Using PBE in VASP, we will search for the biaxial strain in the (001) plane at which the density of Al4SbAs3 (P-43m) comes to 3.784 g/cm³, allowing a deviation of 0.004 g/cm³. Before you choose, check which settings are available. The calculations exist only for -0.75, 0, +0.75 and +1.5 %.

As a first run, we take 0 %. This gives 3.752 g/cm³. So far the value is too low. Since stretching a crystal usually lowers its density, the next setting should lie on the side this points to, so we try -0.75 %. It gives 3.783 g/cm³. Here the result matches the target of 3.784 g/cm³ within the tolerance, and the search ends.